**Finding the biaxial strain in the (001) plane that gives ZrHfNb2O8 (Pmm2) a chosen in-plane stress**

The aim is to find the biaxial strain in the (001) plane at which ZrHfNb2O8 (Pmm2) has an in-plane stress of -2.5 GPa, to within 0.6 GPa. Each trial setting is calculated with PET-MAD-S 1.6 using UPET 0.3.1. Runs are available at -1, -0.5, +0.5 and +1 % and at no other settings.

We begin at +0.5 % and obtain 2.8 GPa. The value obtained so far is too high. Since more stretching needs more tensile stress, the next run uses -0.5 %, which gives -2.9 GPa. With this result inside the tolerance, we stop after two runs. An interpolation between the runs suggests that the value would be exactly -2.5 GPa at about -0.430 %.